## Which biaxial strain in the (010) plane gives RhRu11 (Amm2) the wanted volume per atom

For RhRu11 (Amm2), we look for the biaxial strain in the (010) plane at which the volume per atom equals 13.16 Å³ to within 0.04 Å³. Each run uses r2SCAN+D3(BJ) in the unnamed plane-wave code. The setting can take the values -2.4, -1.2, 0, +1.2 and +2.4 %, and runs at intermediate settings are not possible.

The first run, at +1.2 %, gives 13.59 Å³.

Setting -1.2 % is tried next and gives 13.15 Å³. The choice follows from the last result being too high, since stretching a crystal usually gives it more volume.

This is within the tolerance, so the search stops here.